**Finding the pressure that gives AgW (CsCl type) a chosen volume per atom**

We look for the pressure at which AgW (CsCl type) has a volume per atom of 15.84 Å³, within 0.04 Å³, using PBEsol in VASP 6.6.1. Only the settings 0, 3, 6, 9 and 12 GPa are available for runs.

The first run, at 0 GPa, gives 16.02 Å³. So far the result is too high, and pressure lowers the volume per atom. That points to 6 GPa as the next setting. It gives 15.62 Å³. From the last two runs, a linear estimate places the target at about 2.7 GPa. At 3 GPa, the nearest available setting, we obtain 15.81 Å³. This result is close enough to 15.84 Å³, so we stop here.